Which of 15 crystals that contain tungsten has a formation energy of -0.506 eV/atom, within 0.050 eV/atom? We calculated the formation energy with PET-MAD-S 1.6 in UPET 0.3.1, one candidate at a time.

Below, the candidates are listed with their known mean atomic mass.

```
candidate  structure  mean atomic mass (u)
In3W           Fm-3m                   132
WMo             Pmmm                   140
TiCu4W3         I4mm                   107
NbWSi3Ge          Pm                    72
ZrHf2W3N6         P3                    90
WMo            Fd-3m                   140
Na2TlWF6       Fm-3m                    55
ZrHfW2C2        P3m1                   110
Nb3W2           Fmmm                   129
ZrWS2           Pmm2                    85
WMo5N6          C2/m                    62
ZrWGe4            P2                    94
Nb2WMo2         R-3m                   112
TaWSi4        P4/mmm                    80
TiAl2W        P4/mmm                    71
```

We guided the choice by a trend seen in earlier results for crystals that contain tungsten. Those with a higher mean atomic mass mostly show a higher formation energy.

In3W was calculated first. It gives 0.869 eV/atom.

The value is too high. The next candidate, NbWSi3Ge, has a lower mean atomic mass of 72 u and gives -0.289 eV/atom.

A straight line through the last two results puts the target at a mean atomic mass of about 61 u. Of the remaining candidates, WMo5N6 comes nearest (62 u). It gives -0.481 eV/atom.

The result lies within the tolerance. This crystal is the one sought for a target of -0.506 eV/atom, found after three runs.